# Finding the strain along [100] under uniaxial stress that gives Mn2Ni5Pt (Cmmm) a target density

At which strain along [100] under uniaxial stress does the density of Mn2Ni5Pt (Cmmm) reach 10.37 g/cm³, within 0.01 g/cm³? We answer this with PET-OMat-S calculations in UPET. Runs are possible only at -1, 0, +1 and +2 %.

At 0 %, the first run gives 10.40 g/cm³.

So far the value is too high. We know that stretching a crystal usually lowers its density. The search therefore moves to +2 % and obtains 10.34 g/cm³.

From a straight line through the last two points, the target lies at about +1.0 %. The run at +1 % gives 10.37 g/cm³.

This is within the tolerance, so the search ends.

The table below lists all runs in the order they were made.

| strain (%) | density (g/cm³) |
|---|---|
| 0 | 10.40 |
| 2 | 10.34 |
| 1 | 10.37 |